Target: a mean nearest-neighbour distance of 2.5924 Å for ScAuSi (P-6m2), with a tolerance of 0.0020 Å. We vary the biaxial strain in the (0001) plane and calculate each case with r2SCAN in VASP. The available runs are at -1.5, -1, -0.5 and 0 % only.

We start at 0 % and get 2.6115 Å. The value so far is too high. Since stretching a crystal usually moves its atoms apart, the next setting to try is -0.5 %, and it gives 2.6013 Å. The linear estimate from the last two runs is about -0.94 %. The nearest setting we can use is -1 %: 2.5912 Å. That is inside the tolerance. No further runs are needed.